The goal is an ionisation energy of 4.5 eV, within 0.1 eV. There are 8 films with (010) faces that contain carbon to choose from, and each is calculated with r2SCAN in the unnamed code only when needed.

Earlier calculations give the band gap of each candidate, listed in the table below.

```
candidate,crystal structure,film,band gap (eV)
CsCN(010),Amm2,14.4 Å,4.8
YCN(010),C2/m,5.6 Å,0.4
KCSN(010),Pbcm,9.9 Å,4.7
K4HfCS6(010),Imm2,5.7 Å,2.2
Na5LiC6(010),Imm2,6.1 Å,3.9
Si2CN4(010),P2_1/m,4.1 Å,1.1
Si7C(010),Cm,3.6 Å,0.8
Ge2SnC3(010),Imm2,"5.0 Å, H-capped",2.9
```

To pick the next candidate, we use a trend seen in earlier results for films with (010) faces that contain carbon: a larger band gap mostly comes with a higher ionisation energy.

The first candidate is KCSN(010), with an ionisation energy of 6.2 eV.

With the value above the target, K4HfCS6(010) is chosen for its smaller band gap of 2.2 eV. It yields 4.2 eV.

Taking a straight line through the last two points, the target falls at a band gap of about 2.6 eV. Nearest among the rest is Ge2SnC3(010) at 2.9 eV, giving 4.5 eV.

This crystal matches the target of 4.5 eV within the tolerance, so it is the one we were looking for.